# Setting the mean nearest-neighbour distance of MgTaNbO6 (P-42_1m) by varying the biaxial strain in the (100) plane

Which biaxial strain in the (100) plane gives MgTaNbO6 (P-42_1m) a mean nearest-neighbour distance of 2.0202 Å, allowing 0.0020 Å? The answer comes from calculations with SevenNet-l3i5+D3(BJ), run in SevenNet 0.13.0. Runs can only be done at -3, -1.5, 0, +1.5 and +3 %. Nothing in between is available.

A first run at 0 % gives a value of 2.0033 Å. We know that stretching a crystal usually moves its atoms apart. With the value so far too low, the next setting to try is +1.5 %. It gives 2.0126 Å. Joining the last two results by a straight line gives about +2.7 % for the target. At +3 %, the nearest setting, the result is 2.0192 Å. The target of 2.0202 Å is met within the tolerance, and the search finishes after three runs.